The pressure at which the density of Ti9Nb (P-6m2) attains 5.3 g/cm³, to within 0.1 g/cm³, is to be determined. For this purpose, calculations are carried out with CHGNet 0.3.0 using the chgnet package. The settings open to calculation are restricted to 0, 5, 10 and 20 GPa.

A value of 5.0 g/cm³ results from the first run, at 0 GPa. Because the current result is too low and pressure raises the density, the search proceeds to 5 GPa. The value found there is 5.2 g/cm³. The tolerance is thereby met, and no further runs are needed.